AlGa3B2N6 (Cm): reaching a target density by varying the pressure

We vary the pressure for AlGa3B2N6 (Cm). The goal is a density of 5.306 g/cm³, within 0.010 g/cm³. The calculations use PBEsol in VASP. The calculations can be done only at 0, 2.5, 5 and 10 GPa.

At 2.5 GPa, the first run gives 5.150 g/cm³. The last result was too low. The next step follows from the fact that pressure raises the density. We therefore try 10 GPa. The run gives 5.309 g/cm³.

This value is close enough to the target. No further runs are needed. Interpolation gives a finer answer. Exactly 5.306 g/cm³ would need about 9.86 GPa.